# Locating the biaxial strain in the (001) plane at which InP (zinc blende) reaches a set density

The aim is to find the biaxial strain in the (001) plane at which InP (zinc blende) has a density of 4.623 g/cm³, to within 0.004 g/cm³. Calculations use PBE in VASP 6.6.1. We can run the calculation at -1, -0.5, 0, +0.5 and +1 %, but not at any other setting.

The search begins at 0 %, which gives 4.577 g/cm³. Setting −0.5 % is tried next and gives 4.599 g/cm³. The choice follows from the last result being too low, since stretching a crystal usually lowers its density. Drawing a straight line through the last two points gives about −1.05 %. The nearest setting we can use, −1 %, yields 4.622 g/cm³. This is within the tolerance, so the search stops here.